This entry tracks a search over strain along [100] under uniaxial stress for Co2NiSi6 (I4/mmm). The target is a volume per atom of 12.19 Å³ within 0.01 Å³, and each run uses LDA in CP2K. Available settings for the runs: -2, -1, 0, +1 and +2 %, and no others.

First run at 0 %: 12.29 Å³.

Result too high at this point. It is known that stretching a crystal usually gives it more volume. Following that, −1 % was tried and gave 12.24 Å³.

Fitting a straight line to the last pair of runs points to about −2.0 %. At −2 %, the nearest setting on offer, the result is 12.20 Å³.

That is within tolerance, so the search stops here.